The task: find the share of Sb replaced by As at which the lattice parameter a of GeBiSbSe4 (single layer) comes to 4.0128 Å, within 0.0050 Å. The runs use PBE in VASP 6.6.1. Each run must use one of the listed settings. These are 0, 33.3, 66.7 and 100 %.

First try: 33.3 %. This gives 4.0400 Å. That is too high. One run does not show which way to go. So a second run follows at 66.7 %. It gives 4.0108 Å. This is within the tolerance. The search ends. Between the runs, an interpolation puts exactly 4.0128 Å at about 64.4 %.